This search targets a lattice parameter c of 6.267 Å (within 0.009 Å) for NiPtAsI (P3m1), varying the pressure. All runs use PBE in CP2K. Runs can be performed at 0, 2, 4 and 6 GPa, but not at any intermediate setting.

A first run at 0 GPa gives 6.455 Å.

The result so far is too high. Since pressure usually shortens the lattice parameters, we move to 2 GPa, which gives 6.381 Å.

Drawing a straight line through the latest two points puts the target near 5.1 GPa. At 6 GPa, the closest setting, the result is 6.269 Å.

That result meets the target of 6.267 Å within the tolerance, and we stop after three runs.